### Finding a crystal with a given transverse speed of sound among crystals of the Cu3Au type that contain gold

The question is which of 15 crystals of the Cu3Au type that contain gold has a transverse speed of sound of 1.948 km/s within 0.040 km/s. To answer it, we calculate the transverse speed of sound with PET-OMAD-S in UPET, taking the candidates one by one.

The following table summarises the mean nearest-neighbour distance for all candidates, as obtained in earlier calculations.

```
candidate  mean nearest-neighbour distance (Å)
AuPd3                                    2.776
Au3As                                    2.909
Cu3Au                                    2.624
Zn3Au                                    2.738
CuAu3                                    2.807
CdAu3                                    2.912
AgAu3                                    2.877
AlAu3                                    2.854
MgAu3                                    2.874
Cd3Au                                    2.998
Ag3Au                                    2.866
AuPt3                                    2.796
LiAu3                                    2.815
Au3Rh                                    2.827
Au3Pd                                    2.844
```

Since earlier results for crystals of the Cu3Au type that contain gold mostly pair a larger mean nearest-neighbour distance with a lower transverse speed of sound, we can use the mean nearest-neighbour distance to steer the search among these candidates.

The first candidate is AuPd3, and the calculation gives a transverse speed of sound of 1.680 km/s.

To raise the result, a candidate with a smaller mean nearest-neighbour distance is selected: Zn3Au (2.738 Å), giving 1.436 km/s.

The rule of thumb fails for Zn3Au, whose result lies further from the target, and this reminds us that the mean nearest-neighbour distance is not the only influence. We carry on with the search. As the last result is too low, we pick Cu3Au, whose mean nearest-neighbour distance of 2.624 Å is smaller, and find 1.961 km/s.

That falls within the tolerance, so the search ends here with this crystal after three runs.